Finding the biaxial strain in the plane normal to [001] at which BN (wurtzite) reaches a given volume per atom

Here it is shown how the biaxial strain in the plane normal to [001] can be found at which the volume per atom of BN (wurtzite) equals 5.62 Å³ to within 0.02 Å³. Each run is a calculation with PBEsol in the unnamed code. Calculations can be run only at the following settings: -3, -2.4, -1.8, -1.2 and 0 %.

First, the calculation is run at −1.8 %, giving 5.68 Å³. The result obtained so far is too high. This can be corrected by using the fact that stretching a crystal usually gives it more volume. On that basis −2.4 % is chosen, giving 5.61 Å³.

The result is close enough to the target, 5.62 Å³, and no further runs are needed. In total, two runs were made. By interpolation between the runs, a value of exactly 5.62 Å³ is expected at about −2.314 %.